Finding the biaxial strain in the (001) plane at which Rb2Pt3S4 (Fmmm) has the desired minimum direct gap

The aim is to find the biaxial strain in the (001) plane at which the minimum direct gap of Rb2Pt3S4 (Fmmm) comes to 2.45 eV, within 0.01 eV. Calculations with HSE06@PBE in GPAW 26.7.0 are used for this. Structural relaxation had been carried out earlier with PBEsol, not with the method of these calculations. The runs are restricted to the settings -3, -2, -1 and 0 %. Intermediate values cannot be computed.

The first run, at -2 %, gives 2.49 eV. Since the result lies above the target and the direction is not yet known, a second run is made at 0 %, giving 2.56 eV. By a linear estimate from the last two runs, the target lies near -3.1 %. The closest available setting, -3 %, gives 2.45 eV. This agrees with the target of 2.45 eV within the tolerance. The search stops.